Which of 17 crystals of space group P-6m2 has a volume per atom of 28.33 Å³, within a tolerance of 0.70 Å³? To answer this, the volume per atom is computed for each candidate in turn with PBE in VASP. The following table lists the candidates together with their mean atomic mass, which is already known.

| candidate | mean atomic mass (u) |
|---|---|
| ScGaS | 48.9 |
| MgCdO | 50.9 |
| InSe | 96.9 |
| Zr4Ag | 94.6 |
| Zr2H3 | 37.1 |
| PdBiN | 109.8 |
| NbMo3Te8 | 116.8 |
| Sc2GaN3 | 33.6 |
| P | 31.0 |
| Mg3Cd2Te3 | 85.1 |
| Al5Cu | 33.1 |
| NbCrC3 | 36.2 |
| Si7B | 25.9 |
| Al3P2 | 28.6 |
| HfWSi3 | 89.3 |
| Hf3H | 134.1 |
| La2SbAs3 | 104.1 |

Earlier results for crystals of space group P-6m2 show that those with a higher mean atomic mass mostly have a larger volume per atom, and this tendency guides the choice of candidates.

The search begins with Al3P2, for which the calculation gives 18.03 Å³.

As the result is too low, Mg3Cd2Te3 is chosen next, its mean atomic mass of 85.1 u being higher. It produces 28.20 Å³.

This crystal is therefore the one sought, and the search concludes.